Adjustment of biaxial strain in the (0001) plane to set the density of Si4SnC5 (R3m)

At what biaxial strain in the (0001) plane does the density of Si4SnC5 (R3m) equal 4.077 g/cm³ to within 0.020 g/cm³? This is determined by LAK calculations in VASP 6.6.1. Calculations are available only at the following settings: -1.5, 0, +1.5 and +3 %.

The search begins at 0 %, where the value obtained is 4.176 g/cm³.
The current result is too high, and stretching a crystal usually lowers its density. The search therefore moves to +1.5 %. Result: 4.065 g/cm³.
The tolerance is met, and no further runs are needed. The search took two runs.
Exact 4.077 g/cm³: about +1.34 %, by interpolation between runs.